**Looking through crystals that contain hafnium for a crystal of the right formation energy**

Among 10 crystals that contain hafnium, the goal is a formation energy of -1.8038 eV/atom, within 0.1000 eV/atom. Candidates are calculated individually with LDA using Quantum ESPRESSO. Here is the mean nearest-neighbour distance for each candidate, taken from earlier calculations:

| candidate | mean nearest-neighbour distance (Å) |
|---|---|
| SrCaHf2O6 (Imm2) | 2.115 |
| ZrHfO4 (P-4m2) | 2.065 |
| HfTa2NbO8 (Cmm2) | 1.988 |
| HfNb5N6 (R32) | 2.177 |
| HfSi2Ge3N8 (C2) | 1.768 |
| HfCoSi (half-Heusler) | 2.456 |
| ZrHfSiN3 (P3m1) | 2.058 |
| HfMoTeS3 (P3m1) | 2.510 |
| HfTi3Si4 (Pmma) | 2.605 |
| HfAlPd2 (Heusler) | 2.726 |

Earlier results for crystals that contain hafnium suggest that a larger mean nearest-neighbour distance usually goes with a higher formation energy, and we use that to guide the choice. For the first calculation I took HfCoSi. The result is -0.6492 eV/atom. Too high, so the next choice is SrCaHf2O6, whose mean nearest-neighbour distance is smaller at 2.115 Å. The result is -3.7712 eV/atom. Too low, so the next choice is HfNb5N6, whose mean nearest-neighbour distance is larger at 2.177 Å. The result is -1.6597 eV/atom. After three runs, the search ends without a match. Going by the results so far and the rule that guided the search, the crystal we want should have a mean nearest-neighbour distance between 2.115 Å and 2.177 Å, but none of the candidates left untried falls in that range. The closest result was that of HfNb5N6, at -1.6597 eV/atom.